### Locating the biaxial strain in the (001) plane at which SiGeN2O (P2_1) attains a target in-plane stress

Objective: the biaxial strain in the (001) plane at which SiGeN2O (P2_1) has an in-plane stress of 5.7 GPa, to within 0.6 GPa. Method: PET-OMat-S as implemented in UPET. Calculations are available only at the following settings: -2.4, -1.2, +1.2 and +2.4 %.

At +1.2 %, the initial calculation yields 3.1 GPa. It is known that more stretching needs more tensile stress. As the value so far is too low, the search moves to +2.4 %, which gives 5.9 GPa. With this result inside the tolerance, the search concludes after two runs.